Selecting by net spin moment per atom from a set of crystals that contain manganese

Problem: among 13 crystals that contain manganese, find one with a net spin moment per atom within 0.050 μB of 0.606 μB. Method: PBEsol, in Quantum ESPRESSO, calculating one candidate after another. The table below lists the mean nearest-neighbour distance for each candidate, taken from earlier calculations.

| candidate | mean nearest-neighbour distance (Å) |
|---|---|
| CsMn2P2 (I4/mmm) | 2.5086 |
| Mn3Pt (Cu3Au type) | 2.5385 |
| MnZn3 (Cu3Au type) | 2.6357 |
| MnCuAs (P4/nmm) | 2.4352 |
| Mn3In2Ru3C2 (P-4m2) | 2.1341 |
| MnZnO3 (I4/mcm) | 1.9022 |
| MnRh2Ge (Heusler) | 2.5961 |
| Mn2NiPd3Ge3 (Amm2) | 2.5129 |
| MnFePd3Pt3 (Amm2) | 2.7073 |
| SrMnO3 (I4/mcm) | 2.0354 |
| MnFeNi9Pt (P4mm) | 2.4714 |
| Mn3NiF8 (P2/m) | 2.0483 |
| MnFe2Co (Immm) | 2.4172 |

For crystals that contain manganese, earlier results suggest that the net spin moment per atom tends to be larger when the mean nearest-neighbour distance is larger. We let this guide the search. The first candidate is Mn2NiPd3Ge3, and its net spin moment per atom comes out as 0.757 μB. Too high. We therefore choose MnCuAs, whose mean nearest-neighbour distance is smaller (2.4352 Å), and find 1.018 μB. Contrary to the rule of thumb, MnCuAs takes us further from the target. Other factors besides the mean nearest-neighbour distance must play a role, and we carry on. Since the value is too high, we look for a smaller mean nearest-neighbour distance. MnFe2Co, at 2.4172 Å, gives 2.005 μB. For MnFe2Co the result moved the wrong way. The mean nearest-neighbour distance is a useful guide but not a complete one, so we continue. Since the value is too high, we look for a smaller mean nearest-neighbour distance. MnZnO3, at 1.9022 Å, gives 0.000 μB. A straight line through the last two results puts the target at a mean nearest-neighbour distance of about 2.0579 Å. Of the remaining crystals, Mn3NiF8 comes nearest (2.0483 Å), and it gives 0.250 μB. Since the value is too low, we look for a larger mean nearest-neighbour distance. Mn3In2Ru3C2, at 2.1341 Å, gives 0.594 μB. That matches the target of 0.606 μB, and the search is complete.